The task is to find the biaxial strain in the (10-10) plane that gives ZnHgS2 (P3m1) a maximum zone-centre phonon frequency without LO shift of 335.95 cm⁻¹ within 0.60 cm⁻¹. Each run is a PBE+D3(BJ) calculation in SIESTA 5.4.2. Runs are restricted to the following settings: -1, -0.5, 0, +0.5 and +1 %.

Starting at 0 %, the result is 329.75 cm⁻¹.

Too low, and one result says nothing about the direction. The next run, at +1 %, gives 324.26 cm⁻¹.

Linearly, the last two runs point to about −1.13 %. The nearest setting is −1 %, and the calculation there gives 335.73 cm⁻¹.

That result is within the tolerance of the target, which ends the search.